The task: find, among 8 crystals with the wurtzite structure, one with a band gap of 2.41 eV, to within 0.20 eV. Each candidate is calculated separately with PBEsol+D3 in GPAW. The crystal structures were relaxed beforehand with r2SCAN. The mean atomic mass is already known for each candidate. The table lists it.

| candidate | mean atomic mass (u) |
|---|---|
| GaAs | 72.3 |
| CdO | 64.2 |
| ZnO | 40.7 |
| BeS | 20.5 |
| AlN | 20.5 |
| AlP | 29.0 |
| MgTe | 76.0 |
| MgSe | 51.6 |

For crystals with the wurtzite structure, a higher mean atomic mass mostly means a smaller band gap. We use this to choose the next candidate.

The first candidate is BeS. Its band gap comes out at 4.63 eV.

Since the result is too high, we choose a crystal with a higher mean atomic mass. This is MgSe, at 51.6 u. Its result is 2.54 eV.

So the search ends with this crystal, close enough to 2.41 eV.